Which of 12 crystals of space group P-6m2 has an elastic constant C12 of 62.2 GPa, within 4.0 GPa? We calculated the elastic constant C12 with PET-OMat-S in UPET, one candidate at a time. The candidates and their volume per atom, taken from earlier calculations, are given below.

| candidate | volume per atom (Å³) |
|---|---|
| Mn3Fe3Si2 | 11.255 |
| CdNi2Pb | 18.102 |
| Pd2Ir2SiGe | 14.473 |
| TaNi6Si4 | 11.989 |
| K3Li3Bi2 | 35.092 |
| Ti2NbSiC2 | 12.462 |
| Al2AgPdSn2 | 20.979 |
| CoNi4Cu5 | 11.226 |
| Al2NiAgSn2 | 19.810 |
| CoNi2Pd | 12.116 |
| ZrTiInC | 16.916 |
| MgCd3 | 22.275 |

Earlier results for crystals of space group P-6m2 show that those with a larger volume per atom mostly have a lower elastic constant C12. We used this to guide the choice.

We began with Ti2NbSiC2, which gives 102.8 GPa. The result exceeds the target. ZrTiInC, with its larger volume per atom of 16.916 Å³, gives 64.7 GPa. The result lies within the tolerance. This crystal is the one sought for a target of 62.2 GPa, found after two runs.